# The density of crystals of space group P-62m that contain silicon and the selection of a candidate

Calculations with r2SCAN in the unnamed plane-wave code are used, one candidate at a time, to find which of 11 crystals of space group P-62m that contain silicon has a density of 7.310 g/cm³ to within 0.400 g/cm³. The following table gives the known mean atomic mass of every candidate.

| candidate | mean atomic mass (u) |
|---|---|
| Pt2Si | 139 |
| Cu2Si | 52 |
| Ni6Si2B | 47 |
| NbPdSi | 76 |
| TiNiSi | 45 |
| Si | 28 |
| Pd2Si | 80 |
| W6Si2Ge | 137 |
| Ni2Si | 48 |
| HfReSi | 131 |
| YAgSi | 75 |

For crystals of space group P-62m that contain silicon, earlier results indicate that a higher mean atomic mass usually comes with a higher density. The search uses this as a guide. Starting with TiNiSi, the calculation gives 5.729 g/cm³. With the value too low, Cu2Si follows, having a higher mean atomic mass of 52 u. It gives 7.133 g/cm³. With this result inside the tolerance, the search among crystals ends after two runs.